**Search over strain along [1-100] under uniaxial stress for a target uniaxial stress in MgIn2S4 (P6_3mc)**

This section follows a search for the strain along [1-100] under uniaxial stress that brings the uniaxial stress of MgIn2S4 (P6_3mc) to -0.46 GPa, with a tolerance of 0.04 GPa, based on SevenNet-l3i5+D3(BJ) runs in SevenNet. Runs are available at -1, -0.5, +0.5 and +1 % and at no other settings, which means the setting in question can only be one of these.

The search begins at +0.5 %, where the result is 0.23 GPa.

It is known that more stretching needs more tensile stress. With the current value too high, this pointed the search toward -1 %, and the run there gave -0.45 GPa. This satisfies the tolerance, and the search is complete.